We sought the biaxial strain in the (110) plane at which Cu2Ir (I4/mmm) had a density of 14.256 g/cm³, within 0.010 g/cm³, and answered the question with PBEsol in VASP. Calculations could be performed at -1.5, -1, -0.5 and 0 %, and at these settings alone.

At -1.5 %, the first calculation yielded 14.408 g/cm³. So far the result had been too high. It is known that stretching a crystal usually lowers its density. The search therefore moved to -1 %, and this gave 14.345 g/cm³. A linear estimate from the last two runs placed the target near -0.29 %. The run was made at the nearest available setting, -0.5 %, and gave 14.284 g/cm³. The value had moved the right way but not far enough. The next run was made further along, at 0 %, and gave 14.224 g/cm³. The search ended without success. Between the neighbouring settings -0.5 % and 0 % the result crossed the target of 14.256 g/cm³, but both values lay outside the tolerance. The nearer of the two was -0.5 %, at 14.284 g/cm³, and a straight line between them gave about -0.27 % for the target.